Lu2ScInN4 (I-4m2): adjusting biaxial strain in the (110) plane to reach a required band gap

Problem: determine the biaxial strain in the (110) plane that gives Lu2ScInN4 (I-4m2) a band gap of 0.44 eV ± 0.01 eV. Method: LDA, as run in FLEUR. Before these calculations, the structures had been relaxed with a different method, PBEsol. The admissible settings are -2.25, -1.5, -0.75 and 0 %, and no values between them are computed.

The search starts at 0 %. The result there is 0.50 eV. An extreme setting was used first, and the value it produced is above the target. Because no setting lies further out, the search proceeds inward to −0.75 %, which gives 0.45 eV. This meets the target of 0.44 eV within the tolerance. The search is complete.